**Crystals of three elements: search for a prescribed shear modulus**

Calculations with PET-OMAD-S in UPET 0.3.1 are carried out on 11 crystals of three elements, one at a time, to find one with a shear modulus of 24 GPa, within 5 GPa. Values of the volume per atom from earlier calculations are available for each candidate and are shown in the table below.

<table>
<tr><th>candidate</th><th>structure</th><th>volume per atom (Å³)</th></tr>
<tr><td>B4Sb3P</td><td>P-43m</td><td>16.0</td></tr>
<tr><td>Ti2AlB6</td><td>R-3m</td><td>8.4</td></tr>
<tr><td>CsMgBi</td><td>P4/nmm</td><td>37.3</td></tr>
<tr><td>Ti3WSi4</td><td>Pm</td><td>14.2</td></tr>
<tr><td>InAlSb2</td><td>P-4m2</td><td>31.7</td></tr>
<tr><td>ZrPtSi</td><td>half-Heusler</td><td>18.7</td></tr>
<tr><td>HfTiN2</td><td>R3m</td><td>13.1</td></tr>
<tr><td>Pd6SnPb</td><td>Fm-3m</td><td>16.1</td></tr>
<tr><td>WSnO4</td><td>Cmmm</td><td>11.9</td></tr>
<tr><td>AlCu2Ag</td><td>Pm</td><td>13.6</td></tr>
<tr><td>HfTiC2</td><td>P4/mmm</td><td>11.2</td></tr>
</table>

In earlier results for crystals of three elements, those with a larger volume per atom have mostly shown a lower shear modulus. The search makes use of this relation when selecting candidates.

1. The first calculation is carried out for B4Sb3P and yields a shear modulus of 72 GPa.
2. As the result is too high, a candidate with a larger volume per atom is taken next. For ZrPtSi (18.7 Å³), the calculation gives 59 GPa.
3. The target has been exceeded, which calls for a larger volume per atom. The next candidate is InAlSb2, with 31.7 Å³, and the result is 24 GPa.

The value agrees with the target of 24 GPa within the tolerance, so this crystal is the one being looked for.